For PdIrSi2 (Pmn2_1), we look for the biaxial strain in the (001) plane that gives a strain normal to the plane of 1.35 % within 0.30 %. The strain normal to the plane is calculated with PBEsol, using Quantum ESPRESSO. For this question, the set of allowed settings is fixed: -3, -1.5, +1.5 and +3 %.

At +1.5 %, the first run gives -1.33 %. At this point the result is too low. It is known that a crystal that is stretched in a plane usually gets thinner across it. Applying this, the next setting is -1.5 %, and the run gives 1.39 %. The result meets the target of 1.35 % within the tolerance. The search stops here. Interpolated between the runs, the setting that gives exactly 1.35 % is about -1.46 %.